Selecting a candidate by estimated Vickers hardness from crystals of space group P-4m2

Target: an estimated Vickers hardness of 5.15 GPa, within 0.30 GPa, among 12 crystals of space group P-4m2. Each candidate is calculated in turn with PET-OMAD-S in UPET.

The table below lists the bulk modulus of each candidate, taken from earlier calculations.

```
candidate,bulk modulus (GPa)
In2PN,91.04
Si5Sn3,63.54
Si7C,104.97
In4AsP3,62.33
InB3P4,125.80
SnC3,200.36
SiGe2Sn,59.79
Ga4AsP3,74.35
Al3GaSb4,47.42
AlIn3P4,69.90
Al4AsP3,78.87
Si7Sn,78.93
```

For crystals of space group P-4m2, earlier results link a higher bulk modulus to a higher estimated Vickers hardness in most cases. The choice of candidates follows that trend.

The first candidate is Al4AsP3, and its estimated Vickers hardness comes out as 6.17 GPa. The value is above target. A lower bulk modulus should help, so AlIn3P4 (bulk modulus 69.90 GPa) was run next and gives 4.98 GPa. Target of 5.15 GPa met. This crystal is the one the search was after.